Formation energy as a selection criterion for crystals that contain aluminium

From a set of 9 crystals that contain aluminium, a crystal with a formation energy of -0.1849 eV/atom is sought, with a tolerance of 0.0200 eV/atom. The formation energy is computed for one candidate at a time using PBE+D3 in CP2K.

The following table lists the candidates and their known mean atomic mass.

| candidate | structure | mean atomic mass (u) |
|---|---|---|
| LuAlGaInO6 | Cm | 48.2 |
| GaAlP2 | P4/mmm | 39.7 |
| AlGa2BiAs2 | I-4m2 | 87.5 |
| Al2In3SbAs4 | R3m | 82.0 |
| GaAlSb2 | R3m | 85.1 |
| Al3In2Sb4As | Imm2 | 87.3 |
| AlBP2 | P1 | 24.9 |
| Al6AsP5 | P3m1 | 32.6 |
| Al4In8SbAsP10 | Cm | 63.9 |

In earlier results for crystals that contain aluminium, those with a higher mean atomic mass have mostly shown a higher formation energy. The search makes use of this relation when selecting candidates.

For Al2In3SbAs4, the first crystal considered, the calculation gives -0.2537 eV/atom. This is too low, so a crystal with a higher mean atomic mass is chosen next: GaAlSb2, with a mean atomic mass of 85.1 u. It gives -0.1807 eV/atom. The value agrees with the target of -0.1849 eV/atom within the tolerance, so this crystal is the one being looked for.